Which of 10 crystals of two elements has a bulk modulus of 48.8 GPa, within 3.0 GPa? We calculate the bulk modulus for one candidate at a time with PW91 in GPAW 26.7.0.

Earlier calculations provide the volume per atom of every candidate. We collect them in the following table.

```
candidate    structure  volume per atom (Å³)
PtMo3       Cu3Au type                  15.6
GaP        zinc blende                  21.2
BAs        zinc blende                  13.9
SnTe         rock salt                  32.7
SnSe         rock salt                  27.7
SiGe       zinc blende                  22.0
YSe          rock salt                  23.9
GaAs       zinc blende                  23.9
SnS          rock salt                  24.8
ZnS        zinc blende                  20.1
```

Among crystals of two elements, a larger volume per atom has mostly gone together with a lower bulk modulus in earlier results. This helps us decide which candidate to try.

SiGe goes first, with a bulk modulus of 74.9 GPa.

Too high, so we move to a larger volume per atom and try YSe (23.9 Å³). Its result is 79.8 GPa.

The rule of thumb fails for YSe, whose result lies further from the target. So the volume per atom is not all that counts. We continue. To bring the result down, we choose SnS, whose volume per atom is larger at 24.8 Å³. The calculation gives 55.8 GPa.

The value is too high. SnSe has a larger volume per atom, namely 27.7 Å³, so it comes next, giving 50.5 GPa.

So this is the crystal in question, and no further candidates need to be checked.